We look for the pressure that brings the change in volume per atom of K2S (antifluorite) to -16.683 %, allowing a deviation of 0.600 %. The runs are r2SCAN+D3(BJ) calculations carried out in GPAW. Calculations are available only at 2, 4, 6 and 8 GPa, so the answer has to be chosen from among these settings.

Starting at 8 GPa, the result is -19.919 %. We started at one end of the available settings, and the value there is too low. Only the settings on the opposite side can help, so the next run uses 4 GPa and yields -12.571 %. Drawing a straight line through the last two results, we expect the target near 6.2 GPa. We therefore run at 6 GPa, the closest available setting, and obtain -16.619 %. The result agrees with -16.683 % to within the tolerance, and no further runs are needed.